# Target maximum zone-centre phonon frequency without LO shift within crystals of space group Imm2

Goal: find which of 12 crystals of space group Imm2 has a maximum zone-centre phonon frequency without LO shift of 360 cm⁻¹, within 20 cm⁻¹. We calculate the maximum zone-centre phonon frequency without LO shift one candidate at a time with PET-OMat-S in UPET.

Below is the bulk modulus per candidate, as found in earlier calculations.

```
candidate    bulk modulus (GPa)
AlGa2P3                    77.2
GaInBAs3                   70.1
MgCdHg3S5                  51.2
TiTa2VO8                  194.5
HfTiVN3                   250.8
SiGe2Sn3                   47.2
Nb3CrN4                   289.2
TiTa2CrO8                 183.8
AlGa2As2N                  83.8
Al2GaIn2Sb5                42.4
Ga7As2P3N2                 83.6
Ce2Al2SiGe                 75.3
```

Among crystals of space group Imm2, a higher bulk modulus mostly goes with a higher maximum zone-centre phonon frequency without LO shift in earlier results. We use that to guide the choice.

1. The first run is Ce2Al2SiGe, giving 430 cm⁻¹.
2. Since the value exceeds the target, the next candidate is SiGe2Sn3, whose bulk modulus is lower at 47.2 GPa. Its result is 353 cm⁻¹.

This one fits 360 cm⁻¹ within the tolerance, so the search ends here after two runs.